**Finding the share of Al replaced by B that gives AlN (wurtzite) a target Poisson's ratio**

I look for the share of Al replaced by B at which the Poisson's ratio of AlN (wurtzite) comes to 0.2394, within 0.0050, using PBEsol in VASP. My calculations cover 0, 50, 75 and 100 % and nothing else.

My first run is at 75 % and yields 0.2106.
This is below the target, and one run does not show which way to move. A second run at 100 % gives 0.1235.
The last step went the wrong way, so I go to 50 % instead, which gives 0.2397.
This result is within the tolerance, which ends the search after three runs.
By interpolation between the runs, the value would be exactly 0.2394 at about 50.3 %.

All runs mentioned so far are summarized below, in the order they were done.

| share replaced (%) | Poisson's ratio |
|---|---|
| 75 | 0.2106 |
| 100 | 0.1235 |
| 50 | 0.2397 |